This section seeks, among 12 crystals that contain germanium, one whose band gap is 0.75 eV within 0.10 eV. Each candidate is calculated in turn with PBEsol+D3 in GPAW. Structural relaxation had already been done with PBE, and the calculations use those structures.

Each candidate's mean atomic mass is known in advance, as the following table shows.

| candidate | structure | mean atomic mass (u) |
|---|---|---|
| LiAlSiGeO6 | C2 | 23 |
| GeSnO4 | Pmn2_1 | 43 |
| MgZn3Si2Ge2N8 | P1 | 33 |
| GeO2 | Pa-3 | 35 |
| GePb | zinc blende | 140 |
| CaBe2Ge2 | P4/nmm | 41 |
| Ge2SnN4 | Cc | 46 |
| MgZnSiGeN4 | P1 | 31 |
| Ge2Sn3C | I-4m2 | 86 |
| GeSnO4 | I4_1md | 43 |
| SiGeO4 | P2_1/c | 27 |
| Mg2SiGeN4 | Pc | 26 |

The choice of the next candidate draws on earlier results for crystals that contain germanium: there, a higher mean atomic mass mostly accompanies a smaller band gap.

Starting with MgZn3Si2Ge2N8, the calculation gives 2.69 eV. With the value too high, Ge2Sn3C follows, having a higher mean atomic mass of 86 u. It gives 0.00 eV. To bring the value up, the next candidate is Ge2SnN4, whose mean atomic mass is lower at 46 u. The result is 0.57 eV. Since the value is too low, a crystal with a lower mean atomic mass is chosen next. This is CaBe2Ge2, with 41 u, and it gives 0.00 eV. The result for CaBe2Ge2 moved away from the target, against the rule of thumb, so mean atomic mass is not all that counts. The search continues. Next comes GeO2, chosen for its lower mean atomic mass of 35 u because the last result was too low, and it yields 0.71 eV. With this result inside the tolerance, the search among crystals ends after five runs.